Which pressure gives the wanted minimum direct gap for NaF (rock salt)

I want the pressure at which the minimum direct gap of NaF (rock salt) reaches 6.89 eV, within 0.04 eV. I calculate it with LDA in SIESTA 5.4.2. I can only run the calculation at 0, 3, 6 and 9 GPa.

Starting point 3 GPa. Result: 6.64 eV. Too low. One run does not show which way to go, so I try 6 GPa. It gives 6.88 eV. This is close enough to 6.89 eV. The search ends after two runs.